# Which share of P replaced by As gives AlGa2P3 (Cc) the wanted lattice parameter b

The aim was to find the share of P replaced by As at which the lattice parameter b of AlGa2P3 (Cc) reached 6.7635 Å, within 0.0090 Å. Calculations with MACE-MPA-0 in MACE were used. Runs were possible only at 0, 16.7, 50, 83.3 and 100 %.

At 83.3 %, the first run gave 6.9737 Å. The value was above the target. With a single run the direction was unknown, so a second run followed at 16.7 %, giving 6.7823 Å.

Since the last step had not gone far enough, the search continued to 0 %, which gave 6.7357 Å. Results for the neighbouring settings 0 % and 16.7 % fell on either side of 6.7635 Å, both outside the tolerance, so no setting was found. Interpolating linearly gave about 10 %. The closest run was 16.7 %, with 6.7823 Å.